Finding the biaxial strain in the (100) plane that gives In2Ni3Bi2 (C2/m) a chosen density

For In2Ni3Bi2 (C2/m), we look for the biaxial strain in the (100) plane that gives a density of 10.157 g/cm³, to within 0.020 g/cm³. Each run is a PBEsol calculation in VASP. We can carry out runs at 0, +1.5, +3 and +4.5 % and at no other settings.

The search opens with a run at +4.5 %, which gives 9.904 g/cm³. So far the value is too low. Physics gives a clear hint here: stretching a crystal usually lowers its density. Following that hint, we move to +1.5 % and obtain 10.161 g/cm³. This is within the tolerance, and the search ends here after two runs. Interpolation between the runs places exactly 10.157 g/cm³ at about +1.55 %.